**Share of Pd replaced by Pt as a control of the lattice parameter a in Pd4SiGe3 (I4mm)**

At which share of Pd replaced by Pt does the lattice parameter a of Pd4SiGe3 (I4mm) come to 4.9238 Å, within 0.0010 Å? We answer this with PET-OMAD-S calculations in UPET. Calculations are available only at 0, 25, 50, 75 and 100 %.

We begin at 50 %, which gives 4.9218 Å. This is below the target, and a single run does not show which way to move, so a second run is made at 75 %. It gives 4.9243 Å. This result lies within the tolerance, which ends the search after two runs.